Among 10 crystals that contain chlorine, one with a density of 6.77 g/cm³ is wanted. Results within 0.07 g/cm³ count as a match. The density comes from r2SCAN+rVV10 calculations in VASP, done for one candidate after another.

The following table gives the mean atomic mass of each candidate, which is already known.

```
candidate           mean atomic mass (u)
BaHCl (P4/nmm)                        58
Mg3Bi2S2Cl8 (C2/m)                    56
YCl (R-3m)                            62
KCl (rock salt)                       37
SnICl (Pnma)                          94
CoCl2 (CdI2 type)                     43
PbICl (Pnma)                         123
LiYPCl (R3m)                          41
SnCl2 (Pnma)                          63
GeICl (Pnma)                          78
```

Earlier results for crystals that contain chlorine show a trend. Those with a higher mean atomic mass mostly have a higher density. We use this to guide the choice.

First, SnICl is calculated. The result is 4.92 g/cm³. The value lies below the target. A crystal with a higher mean atomic mass is therefore next. This is PbICl, at 123 u. The result is 6.78 g/cm³. This crystal meets the target. No further candidates need to be checked.